### Locating the biaxial strain in the (100) plane at which Ba2HfTiO6 (P4/mmm) reaches a target strain normal to the plane

Calculations with PET-OMAD-S+D3(BJ) in UPET 0.3.1 determine the biaxial strain in the (100) plane at which Ba2HfTiO6 (P4/mmm) has a strain normal to the plane of 0.90 %, to within 0.08 %. Runs are available only at -1.5, -0.75, +0.75 and +1.5 %.

First run, at +0.75 %: -0.41 %. The result so far is too low, and a crystal that is stretched in a plane usually gets thinner across it. This points to -0.75 %, which gives 0.42 %.

From a straight line through the two latest results, the target is expected near -1.62 %. At -1.5 %, the nearest setting available, the result is 0.85 %. The result lies within tolerance. Total: three runs.